A wanted ionisation energy and where to find it among sheets that contain bismuth

Our task is to find, among 15 sheets that contain bismuth, a crystal with an ionisation energy of 7.584 eV, within 0.100 eV. Each candidate is calculated in turn with r2SCAN+D3(BJ), using GPAW.

From earlier calculations we already know the band gap of each candidate, as listed in the following table.

```json
[
  {"candidate": "BiSb3Te3Se3", "form": "single layer", "band gap (eV)": 0.8},
  {"candidate": "Bi2Sb2Te5Se", "form": "2 layers", "band gap (eV)": 0.6},
  {"candidate": "BiBr3", "form": "single layer", "band gap (eV)": 3.4},
  {"candidate": "BiSb3Te2Se4", "form": "single layer", "band gap (eV)": 1.1},
  {"candidate": "BiSb3Te6", "form": "2 layers", "band gap (eV)": 0.7},
  {"candidate": "Bi2BrClO2", "form": "single layer", "band gap (eV)": 3.0},
  {"candidate": "BiClO", "form": "2 layers", "band gap (eV)": 3.1},
  {"candidate": "Bi2TeSe2", "form": "parallel, Se over Se", "band gap (eV)": 1.3},
  {"candidate": "Bi2Sb4Te3Se6", "form": "2 layers", "band gap (eV)": 0.8},
  {"candidate": "BiSb3Se6", "form": "2 layers", "band gap (eV)": 0.6},
  {"candidate": "Bi3SbTe6", "form": "single layer", "band gap (eV)": 1.1},
  {"candidate": "Bi2Te3", "form": "2 layers", "band gap (eV)": 0.9},
  {"candidate": "AgBiCl2O", "form": "single layer", "band gap (eV)": 1.4},
  {"candidate": "BiSbS2I2", "form": "2 layers", "band gap (eV)": 1.9},
  {"candidate": "SrBiS2F", "form": "single layer", "band gap (eV)": 1.1}
]
```

Within sheets that contain bismuth, earlier results show that a higher ionisation energy is mostly found together with a larger band gap, and we let this guide the choice.

Our first choice is Bi2TeSe2, for which we obtain 5.957 eV. To raise the result, a candidate with a larger band gap is selected: Bi2BrClO2 (3.0 eV), giving 7.571 eV. That falls within the tolerance, so the search ends here with this crystal after two runs.